### Screening of crystals that contain mercury for a specified transverse speed of sound

The aim was to find, among 12 crystals that contain mercury, a crystal whose transverse speed of sound equals 1.66 km/s to within 0.04 km/s. Each candidate was calculated in turn using Stillinger-Weber in LAMMPS 22 Jul 2025.

The mean nearest-neighbour distance of each candidate, as obtained in earlier calculations, appears in the table below.

| candidate | structure | mean nearest-neighbour distance (Å) |
|---|---|---|
| Zn3Cd8HgSe10S2 | P1 | 2.516 |
| Zn2HgTe3 | P3m1 | 2.662 |
| Cd3Hg2SeS4 | I-4m2 | 2.542 |
| Hg5Te3Se2 | I-4m2 | 2.708 |
| Hg7Te5SeS | Cm | 2.687 |
| ZnHg3Te4 | Cm | 2.720 |
| CdHg2Te3 | Imm2 | 2.798 |
| Zn2Hg2SeS3 | R3m | 2.408 |
| Cd3HgTe2SeS | Cm | 2.629 |
| Zn2Hg2SeS3 | Pmm2 | 2.423 |
| ZnCd2HgSe2S2 | P3m1 | 2.492 |
| ZnCd9Hg2S12 | Cm | 2.489 |

For crystals that contain mercury, previous calculations indicate that those with a larger mean nearest-neighbour distance mostly have a lower transverse speed of sound, and the next candidate was chosen on this basis.

1. The initial candidate was ZnCd9Hg2S12, whose transverse speed of sound came out at 2.66 km/s.
2. With the result above the target, the search moved to ZnHg3Te4, whose mean nearest-neighbour distance is larger at 2.720 Å, and obtained 1.45 km/s.
3. A straight line through the last two results places the target at a mean nearest-neighbour distance of about 2.680 Å. Of the remaining candidates, Hg7Te5SeS (2.687 Å) comes closest, and it gave 1.39 km/s.
4. The result for Hg7Te5SeS moved away from the target, contrary to the rule of thumb, which indicates that the mean nearest-neighbour distance is not the only factor. The search was nevertheless continued. Since the value was too low, Cd3HgTe2SeS was calculated next, its mean nearest-neighbour distance of 2.629 Å being smaller. The result was 1.91 km/s.
5. Joining the last two results by a straight line gives a mean nearest-neighbour distance of approximately 2.657 Å for the target. The candidate nearest to this, Zn2HgTe3 (2.662 Å), returned 1.66 km/s.

As the value lies within the tolerance, this is the crystal sought, found after five runs.